For Nb3Sb (Pm-3n), the pressure is varied until the calculated electron mean free path at 300 K equals 6.38 nm within 0.06 nm. All runs use PBEsol in the unnamed code. Only the following settings can be evaluated: 0, 3, 6 and 9 GPa.

The search begins at 0 GPa, which gives 5.94 nm. With the first run at the limit of the range giving too low a value, the remaining settings all lie on one side of it. Of these, 3 GPa is taken next. The result is 6.34 nm. This satisfies the tolerance, and the search is concluded.